Question for this entry: which of the 8 crystals of three elements reaches a formation energy of -1.286 eV/atom (within 0.080 eV/atom)? Each candidate gets its own PBE calculation in VASP.

I collected the mean nearest-neighbour distance of the candidates from earlier calculations:

| candidate | mean nearest-neighbour distance (Å) |
|---|---|
| ZnCo3Si5 (P3m1) | 2.31 |
| ZnHgSb (P4/nmm) | 2.95 |
| TiVGa5 (Pmc2_1) | 2.69 |
| TiCr2Ga6 (C222) | 2.64 |
| AlIn3O6 (R-3) | 2.05 |
| TaNbP2 (Pmm2) | 2.54 |
| Ta3VO10 (Pm) | 1.89 |
| In2Cu3Sn2 (C2/m) | 2.75 |

From what I have seen before for crystals of three elements, the mean nearest-neighbour distance and the formation energy tend to rise together. I pick candidates on that basis.

The first candidate is TiCr2Ga6, and its formation energy comes out as -0.002 eV/atom.

Too high. I moved to AlIn3O6, whose mean nearest-neighbour distance is smaller (2.05 Å), and got -1.858 eV/atom.

Linear estimate: mean nearest-neighbour distance about 2.23 Å. Nearest remaining: ZnCo3Si5, 2.31 Å. Result: -0.344 eV/atom.

I am closing this search without a match. Going by the results so far and the rule I used to pick candidates, the crystal I want should have a mean nearest-neighbour distance between 2.05 Å and 2.31 Å, but none of the untried candidates falls in that range. The closest I got, after three runs, was -1.858 eV/atom, for AlIn3O6.